We want the mean nearest-neighbour distance of Ba2TiSnO6 (P4/mmm) to equal 2.1960 Å, within 0.0009 Å. The setting we vary is the biaxial strain in the (001) plane. Each run is an optB88-vdW calculation in VASP 6.6.1. Only the following settings can be chosen for a run: 0, +0.8, +1.6 and +2.4 %.

First we try 0 %. We obtain 2.1833 Å.
The current value is too low. Here the physics helps, since stretching a crystal usually moves its atoms apart. The next setting is therefore +0.8 %. It gives 2.1903 Å.
A linear estimate from the last two runs points to about +1.45 %. We cannot use that exact value. The closest setting is +1.6 %, and it gives 2.1959 Å.
This value lies within the tolerance. The search ends after three runs.